## Search over biaxial strain in the (0001) plane for the in-plane stress of Al4GaN5 (R3m)

Target: in-plane stress of -3.8 GPa for Al4GaN5 (R3m), within 0.8 GPa. Setting to vary: biaxial strain in the (0001) plane. Calculations with PET-MAD-S 1.6 in UPET. The available settings are -1.6, -0.8, +0.8 and +1.6 %. Nothing in between can be run.

At +0.8 % the value is 3.7 GPa. -0.8 % is next, because more stretching needs more tensile stress and the value so far is too high. It gives -4.2 GPa. That is within the tolerance. We stop here. For exactly -3.8 GPa, interpolation gives about -0.719 %.